Calculations with PBE in the unnamed code are used to find the uniaxial strain along z at which Mg2Ge (antifluorite) has a minimum direct gap of 0.92 eV, to within 0.01 eV. Calculations are available for 0, +0.5, +1.5, +2.5 and +3 % only.

A first run at 0 % gives 0.95 eV. Since the value at the extreme setting was already too high, the search is limited to the settings on one side. +1.5 % is tried next and gives 0.84 eV. Linear estimation from the last two results gives about +0.41 %. At +0.5 %, the nearest setting available, 0.91 eV is obtained. This result lies within the tolerance, so no further runs are made.

The table below gives every run in the order performed.

```json
[
  {"strain (%)": 0, "minimum direct gap (eV)": 0.95},
  {"strain (%)": 1.5, "minimum direct gap (eV)": 0.84},
  {"strain (%)": 0.5, "minimum direct gap (eV)": 0.91}
]
```